The question is which of 16 crystals that contain chlorine has a band gap of 3.16 eV, within 0.10 eV. The band gap is calculated with PBE+D3(BJ) in VASP, one candidate at a time. For each candidate, the formation energy is known from previous calculations:

```
candidate   structure  formation energy (eV/atom)
Mg2PCl            R3m                      -0.852
ZnCdAsCl          R3m                      -0.267
CuAsPCl          P3m1                      -0.164
InAgCl4          R-3m                      -0.791
BiClO            Pnma                      -1.314
YInTe2Cl2          Pc                      -1.264
CuAsCl4          C2/m                      -0.564
Hg2AsCl           R3m                      -0.130
ZrHfBr2Cl6         P1                      -1.860
YTaBr4Cl4          P2                      -1.627
LuTaCl8            P2                      -1.758
SnSeICl            Cm                      -0.433
TaSbCl           P3m1                      -0.408
Bi2Te2ICl        P3m1                      -0.562
AlAuCl4          R-3m                      -0.544
Li3AgAuCl5       Imm2                      -1.224
```

The choice of candidates rests on earlier results for crystals that contain chlorine: those with a higher formation energy mostly have a smaller band gap.

First candidate: CuAsCl4, giving 0.33 eV.

The value is too low, so a lower formation energy is needed. ZrHfBr2Cl6, at -1.860 eV/atom, gives 3.21 eV.

This is the crystal in question. The search is finished after two runs.